**Finding the biaxial strain in its plane at which AlGaIn4Te3Se3 (single layer) reaches a given band gap**

Search for the biaxial strain in its plane that brings the band gap of AlGaIn4Te3Se3 (single layer) to 2.50 eV, within 0.03 eV, using HSE06@PBE calculations in GPAW 26.7.0. Geometries: taken from a prior relaxation with r2SCAN. Calculations are limited to the settings -1.5, -0.75, 0, +0.75 and +1.5 %.

First run at 0 %: 2.18 eV. The value is too low, but a single run gives no direction. Tried −0.75 % next and got 2.33 eV. From a linear estimate the target lies at about −1.60 %. The run at −1.5 %, as near as is available, gives 2.48 eV. That meets the target of 2.50 eV within tolerance. No further runs needed.